**Picking one of the crystals with the Heusler structure that contain ruthenium by its minimum optical phonon frequency**

This section searches 9 crystals with the Heusler structure that contain ruthenium for one with a minimum optical phonon frequency of 218.7 cm⁻¹. A deviation of 5.0 cm⁻¹ is allowed. Each candidate is calculated separately with PBEsol in GPAW. For each candidate, the volume per atom is already known from earlier work. The table shows these values.

| candidate | volume per atom (Å³) |
|---|---|
| MnRu2Si | 12.56 |
| NbRuMo2 | 15.31 |
| Al2CoRu | 12.35 |
| TiTaRu2 | 14.84 |
| NiPt2Ru | 13.88 |
| CrRu2Si | 12.58 |
| FeRu2Si | 12.49 |
| LiSc2Ru | 16.88 |
| FeRu2Pb | 15.20 |

The choice of candidate follows earlier results. For crystals with the Heusler structure that contain ruthenium, the minimum optical phonon frequency mostly falls as the volume per atom rises.

First, TiTaRu2 is calculated. The result is 168.2 cm⁻¹. This result is too low. So the next candidate should have a smaller volume per atom. I chose NiPt2Ru, with a volume per atom of 13.88 Å³. It gives 106.9 cm⁻¹. Against the rule of thumb, NiPt2Ru moved the result away from the target. This shows that the volume per atom is not all that counts. The search is not finished yet. Since the value is too low, the search moves to a smaller volume per atom. The next candidate is Al2CoRu, with 12.35 Å³. It gives 219.3 cm⁻¹. The target of 218.7 cm⁻¹ is met within the tolerance. The search over crystals took three runs.